Finding the pressure at which ZrTiO4 (I4_1md) reaches a target change in volume per atom

The aim is the pressure that brings the change in volume per atom of ZrTiO4 (I4_1md) to -3.81 %, within 0.20 %. Calculations with PET-OMAD-S+D3(BJ) in UPET 0.3.1 answer this. The accessible settings are limited to 3, 6, 9 and 12 GPa.

At 3 GPa, the first run yields -1.37 %. The first run used an extreme setting and gave a value above the target, so only settings on one side remain. The next is 6 GPa, which gives -2.64 %. A straight line through the last two runs reaches the target at about 8.8 GPa. The nearest available setting, 9 GPa, gives -3.81 %. This lies within tolerance, so the search stops after three runs.